Using VASP with rev-vdW-DF2, I determine at which biaxial strain in the (0001) plane the volume per atom of GaSe (R3m) is 24.9 Å³, to within 0.1 Å³. I can run the calculations only at the following settings: -1.2, 0, +1.2 and +2.4 %.

My first calculation is at +1.2 %, with a result of 25.3 Å³.
The result so far is too high. Since stretching a crystal usually gives it more volume, I move to 0 %, which gives 24.9 Å³.
This is close enough to 24.9 Å³, so no further run is needed.